### Which pressure gives ZnO (wurtzite) the wanted lattice parameter c

This section looks for the pressure at which the lattice parameter c of ZnO (wurtzite) is 5.2042 Å, within 0.0040 Å. All runs use PBEsol in VASP. The accessible settings are limited to 0, 2, 4, 6 and 8 GPa, and no intermediate values can be run.

The search starts at 0 GPa, which gives 5.2252 Å. At this stage the value is too high. Given that pressure usually shortens the lattice parameters, 2 GPa is the setting to try next, and it gives 5.2017 Å. Here the result falls within the tolerance, which concludes the search. For exactly 5.2042 Å, interpolation between runs gives about 1.79 GPa.